**Picking one crystal from chlorine-doped crystals by its maximum gap near the Fermi level**

Using r2SCAN in the unnamed code, candidates from 15 chlorine-doped crystals are calculated in turn to find a maximum gap near the Fermi level of 3.322 eV, within 0.100 eV. From earlier calculations, change in volume per atom for each candidate is as follows.

```
candidate  crystal structure                      defect  change in volume (%)
ZnHgSeS                 Pmm2  Cl-doped, cell of 32 atoms                  1.45
Na2MgC2O6                R-3  Cl-doped, cell of 44 atoms                  6.87
ZnAlNO                Pmc2_1  Cl-doped, cell of 32 atoms                  5.09
GeSnO4                  P2/c  Cl-doped, cell of 24 atoms                  7.67
GeNi2O4               spinel  Cl-doped, cell of 56 atoms                  2.12
KBe2BO3F2                R32  Cl-doped, cell of 36 atoms                  7.80
MgSiN2                Pna2_1  Cl-doped, cell of 32 atoms                  5.73
TiO2                    Pbcn  Cl-doped, cell of 24 atoms                  6.21
TaNO                  P2_1/c  Cl-doped, cell of 24 atoms                  4.08
SiGeO4                  Cmmm  Cl-doped, cell of 24 atoms                  9.22
CaTiGeO5                C2/c  Cl-doped, cell of 32 atoms                  3.25
AgBr                wurtzite  Cl-doped, cell of 48 atoms                 -0.55
MnCdSe2                   Cm  Cl-doped, cell of 32 atoms                  0.84
Ga2Se3                    Cc  Cl-doped, cell of 50 atoms                  1.01
Ca3SiO5                  R3m  Cl-doped, cell of 27 atoms                  5.89
```

For chlorine-doped crystals, earlier calculations found a larger maximum gap near the Fermi level mostly where the change in volume per atom is larger. The next candidate is picked on that basis.

Starting with Cl-doped AgBr: 1.566 eV.

Since the value is too low, Cl-doped ZnAlNO is tried next for its larger change in volume per atom of 5.09 %. It gives 2.320 eV.

To raise the result, the next crystal has a larger change in volume per atom: Cl-doped KBe2BO3F2, at 7.80 %. Its calculation gives 3.328 eV.

The search ends here, with this crystal as the answer.